The target is a density of 5.34 g/cm³ for In3Sb2As (P3m1), with a tolerance of 0.01 g/cm³. The setting to be varied is the biaxial strain in the (0001) plane. All runs use SevenNet-0 in SevenNet. Calculations are available only at the following settings: 0, +0.5, +1 and +1.5 %.

The first run, at 0 %, gives 5.37 g/cm³. The current value is too high. We recall that stretching a crystal usually lowers its density. This points to +1 % as the next setting, and the calculation gives 5.31 g/cm³. A linear estimate from the last two results points to about +0.50 %. We take the closest setting, +0.5 %, and obtain 5.34 g/cm³. The result is close enough to 5.34 g/cm³. The search is complete after three runs.